For Se (P3_121), we are looking for the share of Se replaced by S that gives a mean nearest-neighbour distance of 2.3810 Å within 0.0200 Å. Each run is a PBE+D3(BJ) calculation in GPAW. The available settings are 0, 11.1, 44.4, 77.8 and 100 %, and nothing in between can be run.

At 0 %, the starting point, the result is 2.4453 Å. A value that is too high from the very end of the range narrows things down to one side. Our next run therefore used 44.4 %, and it returned 2.2643 Å. A straight line through the last two runs reaches the target at about 16 %. The nearest setting we can use is 11.1 %, which gives 2.3836 Å. That is within the tolerance, so the search ends here after three runs.